This section seeks, among 9 films with (10-10) faces, one whose surface energy is 2.2 J/m² within 0.1 J/m². Each candidate is calculated in turn with PET-MAD-S 1.6 in UPET 0.3.1. Earlier calculations give the mean nearest-neighbour distance of each candidate, as listed below.

```
candidate        crystal structure    film  mean nearest-neighbour distance (Å)
YMg2(10-10)               P6_3/mmc   5.2 Å                                 3.10
TaNb2N3(10-10)                 R32   7.4 Å                                 2.14
Mg5Pb(10-10)                 P-62m  14.5 Å                                 3.14
Pb4SeS3(10-10)                R-3m   4.9 Å                                 2.74
NbAl2Ru3(10-10)              P-3m1   3.8 Å                                 2.52
TaMoN2(10-10)                P-3m1   5.0 Å                                 2.11
CsZrBr3(10-10)            P6_3/mmc  20.7 Å                                 2.97
YRe2(10-10)               P6_3/mmc   4.7 Å                                 2.66
Mg2Sn(10-10)                 P-62m  14.6 Å                                 3.05
```

As earlier results for films with (10-10) faces show, those with a larger mean nearest-neighbour distance tend to have a lower surface energy, which serves as a guide in choosing candidates.

Starting with YMg2(10-10), the calculation gives 1.0 J/m². To bring the value up, the next candidate is YRe2(10-10), whose mean nearest-neighbour distance is smaller at 2.66 Å. The result is 2.2 J/m². This crystal is therefore the one that was sought.